**Finding the share of Nb replaced by Te that gives LiNbO3 (R3c) a target lattice parameter a**

The aim is to find the share of Nb replaced by Te at which LiNbO3 (R3c) has a lattice parameter a of 5.1428 Å (tolerance 0.0006 Å). Calculations were run with r2SCAN in the unnamed code. The available settings are limited to 0, 7.14, 12.5 and 25 %.

The first run, at 25 %, gives 5.1492 Å.

The first run used a setting at one end of the available range, and its value was too high. Only settings on one side therefore remain, and the next is 12.5 %, which gives 5.1430 Å.

As this is close enough to the target of 5.1428 Å, no further runs were needed.